**Searching crystals of three elements for a target maximum zone-centre phonon frequency without LO shift**

We searched 9 crystals of three elements for a maximum zone-centre phonon frequency without LO shift of 799.8 cm⁻¹ (tolerance 30.0 cm⁻¹), calculating one candidate after another with r2SCAN in the unnamed plane-wave code. The mean nearest-neighbour distance of each candidate is already known from earlier calculations:

```
candidate        mean nearest-neighbour distance (Å)
Ga2PN (P3m1)                                   2.067
Zr3HfN4 (Cmmm)                                 2.268
ZrCoP2 (P4/nmm)                                2.426
In2SbP (R-3m)                                  2.834
Ga3P2N (P3m1)                                  2.156
WSnO5 (Pm)                                     1.884
NbGaO4 (C2/m)                                  1.883
AgAu2Sn (P-6m2)                                2.796
AgPtW2 (Pmm2)                                  2.735
```

The choice is guided by earlier results for crystals of three elements: in these, a larger mean nearest-neighbour distance usually comes with a lower maximum zone-centre phonon frequency without LO shift.

The first candidate is Zr3HfN4, with a maximum zone-centre phonon frequency without LO shift of 508.4 cm⁻¹.

Below the target, hence a smaller mean nearest-neighbour distance: NbGaO4, with 1.883 Å, gives 919.2 cm⁻¹.

A linear estimate from the last two points suggests a mean nearest-neighbour distance near 1.995 Å. The closest remaining candidate is Ga2PN, at 2.067 Å, giving 577.7 cm⁻¹.

Linearly, the target should lie at a mean nearest-neighbour distance of about 1.947 Å. The nearest remaining crystal is WSnO5 (1.884 Å), which gives 897.6 cm⁻¹.

The closest result was 897.6 cm⁻¹, obtained for WSnO5. That is not close enough, as the results and the guiding rule indicate a mean nearest-neighbour distance between 1.884 Å and 2.067 Å, and no candidate left untried lies in that range. The search therefore closes without a result.